Locating the thickness of a film with (110) faces at which AlSb (zinc blende) reaches the wanted electron affinity

We look for the thickness of a film with (110) faces that gives AlSb (zinc blende) an electron affinity of 4.9 eV, to within 0.1 eV, using PBE in Quantum ESPRESSO 7.5. The only settings we can calculate are 6.6, 11, 15.4 and 19.8 Å.

First run at 19.8 Å: 4.1 eV. The first run sits at an end of the available settings and comes out too low. That leaves settings on one side only. Next is 15.4 Å, which gives 4.2 eV. We continue in the same direction, to 6.6 Å, since the last step falls short. Result: 4.9 eV. Done after three runs: 6.6 Å yields 4.9 eV, close enough to 4.9 eV.